The target is a change in volume per atom of -3.14 % for Zr2NO (R-3m), to within 0.20 %. The setting varied is pressure, and each run uses SevenNet-l3i5 in SevenNet. Calculations are available only at the following settings: 2.5, 5, 7.5 and 10 GPa.

The first run, at 2.5 GPa, gives -1.08 %. Too high a value at the very first setting, which lies at one end of the range, leaves settings on one side only. Of these, 7.5 GPa is tried next and gives -3.12 %. The search is complete after two runs, since the result lies within the tolerance.